The strain along [100] under uniaxial stress at which the volume per atom of ZnCuS2 (Pmc2_1) reaches 17.963 Å³, within 0.007 Å³, was determined from PET-OMAD-S calculations performed with UPET 0.3.1. Only the settings -2.25, -1.5, -0.75 and 0 % could be sampled in the calculations.

The search was started at 0 %, where 18.018 Å³ was found. The value obtained so far was too high. Since stretching a crystal usually gives it more volume, the search moved to -1.5 %, which gave 17.947 Å³. The target lies between the results at -1.5 % and 0 %, so -0.75 % was chosen next. It gave 17.982 Å³. No setting was found that meets the tolerance. The results for -1.5 % and -0.75 %, two neighbouring settings, lie on either side of 17.963 Å³. With 17.947 Å³, -1.5 % comes closest. Interpolating linearly between the two results gives an estimate of about -1.16 %.